At which pressure does the minimum direct gap of PtS (P4_2/mmc) come to 0.61 eV, within 0.01 eV? I tried to answer this with TPSS calculations in VASP. The settings available to me were limited to 0, 2.5, 5, 7.5 and 10 GPa.

At 0 GPa, the result is 0.50 eV.

Because I had started at an extreme setting and fallen short, there was only one direction left to go. I moved to 2.5 GPa and obtained 0.54 eV.

By a straight line through the last two points, the target should lie around 6.9 GPa. At 7.5 GPa, the nearest setting, the result is 0.61 eV.

This falls within the tolerance, and I stopped there.